# Finding the biaxial strain in the (110) plane at which SrF2 (fluorite) reaches a target density

Using UPET with PET-OMat-S, we search for the biaxial strain in the (110) plane that gives SrF2 (fluorite) a density of 4.206 g/cm³, accepting any result within 0.010 g/cm³ of this value. Only the settings -2, -1, 0, +1 and +2 % are admissible in the runs, which means that the search proceeds over these values alone.

A first calculation at 0 % gives a value of 4.135 g/cm³. As the current result is too low and stretching a crystal usually lowers its density, the search continues on the side this indicates, with -1 %. That run gives 4.184 g/cm³. The last step went in the right direction but not far enough, so we continue further to -2 %, which gives 4.234 g/cm³. Between the neighbouring settings -2 % and -1 % the result passes the target of 4.206 g/cm³, but neither lies within the tolerance, so no setting is found. The nearest is -1 %, which gives 4.184 g/cm³. A linear interpolation between the two results reaches the target at roughly -1.4 %.